Which of 12 crystals of space group Pm-3m that contain selenium has a volume per atom of 29.5 Å³, within 0.7 Å³? The volume per atom is calculated with PBE in VASP, one candidate at a time. The table below lists the mean atomic mass of every candidate, known beforehand.

```
candidate  mean atomic mass (u)
Zr3PdSe4                  87.00
Hg2Se3                   127.62
CaSn3Se4                  89.01
Cd4Se3                    98.08
Sn3SbSe                  111.37
Sn3Se2                   102.81
ZnBe3Se4                  51.04
Mg3CdSe4                  62.65
SiSe4                     68.79
Li3SeF                    23.76
Mg3SeO                    33.58
ZnBe3Se                   34.28
```

Earlier results for crystals of space group Pm-3m that contain selenium show that those with a higher mean atomic mass mostly have a larger volume per atom. This guides the choice of the next candidate.

First comes Mg3CdSe4, whose volume per atom is 21.9 Å³. The result is too low. With a higher mean atomic mass of 98.08 u, Cd4Se3 is next and gives 26.3 Å³. Joining the last two results by a straight line gives a mean atomic mass of about 123.85 u. Among those left, Hg2Se3, at 127.62 u, is nearest. Its result is 29.9 Å³. Its value matches the target of 29.5 Å³ within the tolerance, so this is the crystal we were looking for.